At which pressure does the change in volume per atom of InAuO (Cmme) come to −14.490 %, within a tolerance of 0.600 %? Calculations with PBE+D3, carried out in GPAW 26.7.0, are used to answer this. Runs were possible at 3, 6, 9 and 12 GPa only, and the discussion below is confined to these settings.

A first run is made at 12 GPa, yielding −20.285 %. An extreme setting was chosen for the first run, and the result falls short of the target. Consequently the search is confined to one side of the range. The next run, at 9 GPa, returns −17.613 %.

A linear estimate based on the last two runs places the target near 5.5 GPa. The closest setting that can be used is 6 GPa, and there the result is −14.191 %. This lies within the tolerance, and the search therefore ends after three runs.